This section searches 11 crystals that contain tellurium for an isotopically pure lattice thermal conductivity at 300 K of 5.5 W/(m K) within 0.3 W/(m K), calculating one candidate at a time with PBEsol in VASP 6.6.1. Values of the transverse speed of sound are available for every candidate from prior calculations. They are given in the table.

```
candidate      structure  transverse speed of sound (km/s)
Cd3Te2S             P3m1                               1.6
ZnCd2Te3            Imm2                               1.7
TlAgHg2Te4         I-42m                               1.3
Zn2HgTe3           I-4m2                               1.7
HgCdTe2            P-4m2                               1.4
Sr2CaTe3           P-3m1                               2.2
BeTe            wurtzite                               2.8
Li2Te       antifluorite                               2.3
SrTe           rock salt                               2.1
Zn3TeS2             P3m1                               2.5
MgZnTe2             P3m1                               1.8
```

Among crystals that contain tellurium, a higher transverse speed of sound has mostly gone with a higher isotopically pure lattice thermal conductivity at 300 K in earlier results, and the choice is made accordingly.

The first calculation, for Cd3Te2S, yields an isotopically pure lattice thermal conductivity at 300 K of 3.6 W/(m K). Too low a result calls for a higher transverse speed of sound. The candidate ZnCd2Te3, at 1.7 km/s, gives 5.4 W/(m K). This is the crystal that was looked for, and the search stops here.